The aim is to find, among 13 crystals of space group R3m, a crystal whose minimum direct gap comes to 2.35 eV within 0.10 eV. The minimum direct gap of one candidate at a time is calculated with PBE in VASP. Values of the formation energy for all candidates, taken from earlier calculations, appear in the following table.

<table>
<tr><th>candidate</th><th>formation energy (eV/atom)</th></tr>
<tr><td>Zn5Te3Se2</td><td>-0.54</td></tr>
<tr><td>Mg5Zn3O8</td><td>-2.14</td></tr>
<tr><td>Al3In2As3P2</td><td>-0.38</td></tr>
<tr><td>ScZn3InO6</td><td>-1.90</td></tr>
<tr><td>HfZnSb2</td><td>0.10</td></tr>
<tr><td>ZrSnPb2O6</td><td>-1.96</td></tr>
<tr><td>CaHfO2F2</td><td>-3.58</td></tr>
<tr><td>Sc2ZnO4</td><td>-2.85</td></tr>
<tr><td>Cd7Te5Se2</td><td>-0.49</td></tr>
<tr><td>Sc2Al2BN5</td><td>-1.06</td></tr>
<tr><td>RbScPBr</td><td>-1.26</td></tr>
<tr><td>Si9Ge</td><td>0.01</td></tr>
<tr><td>Be2Cd3S5</td><td>-0.65</td></tr>
</table>

Earlier results for crystals of space group R3m show that those with a higher formation energy mostly have a smaller minimum direct gap, and this guided the choice of candidates. The search starts with Al3In2As3P2, whose minimum direct gap comes out at 0.75 eV. That result is too low, so the next candidate is a crystal with a lower formation energy: ScZn3InO6, whose formation energy is -1.90 eV/atom. It gives 1.28 eV. Since the value lies below the target, the search moves to a lower formation energy and takes Sc2ZnO4 (-2.85 eV/atom), which yields 2.92 eV. A straight line through the last two results puts the target at a formation energy of about -2.52 eV/atom. Of the candidates left, Mg5Zn3O8 comes closest, with -2.14 eV/atom, and gives 1.84 eV. The search therefore closed without finding a suitable crystal. Both the rule that guided it and the values obtained so far suggest a formation energy between -2.85 eV/atom and -2.14 eV/atom, yet none of the candidates still untried lies within those bounds. The value for Mg5Zn3O8, 1.84 eV, was the closest one reached.